To find a crystal with a transverse speed of sound of 1.351 km/s (tolerance 0.090 km/s) among 14 crystals of space group P-43m, we calculated candidates individually with PET-OMat-S in UPET 0.3.1. As a starting point, the following table gives the mean nearest-neighbour distance of each candidate from earlier calculations.

```
candidate    mean nearest-neighbour distance (Å)
B4PN3                                     1.6680
Na3CaYS4                                  2.7072
Ti4NiPt3Si4                               2.4717
Mn4FeRh7Si4                               2.5420
MgZn7Si4                                  2.5647
GaIn3P4                                   2.4766
Na3CaYSe4                                 2.8273
Na3CaYTe4                                 3.0341
Zr4Ni3PdSn4                               2.6781
Si4Ge3C                                   2.1584
GaIn3Sb4                                  2.7807
Rb4MoSe4                                  2.9063
Zr4Co4BiSb3                               2.6430
Zr4Co4Sb3P                                2.5779
```

Earlier results for crystals of space group P-43m show that those with a larger mean nearest-neighbour distance mostly have a lower transverse speed of sound, and this trend guided the choice of candidates.

With Mn4FeRh7Si4 as the first candidate, the transverse speed of sound is 2.630 km/s. Being too high, the value calls for a larger mean nearest-neighbour distance. For GaIn3Sb4, with 2.7807 Å, the result is 1.854 km/s. Following the linear estimate of about 2.9354 Å for the mean nearest-neighbour distance, the next candidate was Rb4MoSe4 (2.9063 Å), which yields 1.379 km/s. Accordingly, this is the crystal being sought, found after three runs.